## CdS (wurtzite): adjusting pressure to reach a set band gap

To find the pressure at which the band gap of CdS (wurtzite) comes to 1.16 eV within 0.01 eV, we ran PBEsol calculations in Quantum ESPRESSO 7.5. Calculations could be set up at 0, 1, 2 and 4 GPa and at no other settings.

At 0 GPa, the first calculation gave 1.05 eV.

After the first run at the end of the range gave too low a value, the only settings left were on one side of it. We ran 1 GPa next. The result was 1.08 eV.

The last two runs, joined by a straight line, pointed to about 3.7 GPa. The next run was at 4 GPa, the nearest available setting, and gave 1.17 eV.

This was within the tolerance, so the search ended after three runs.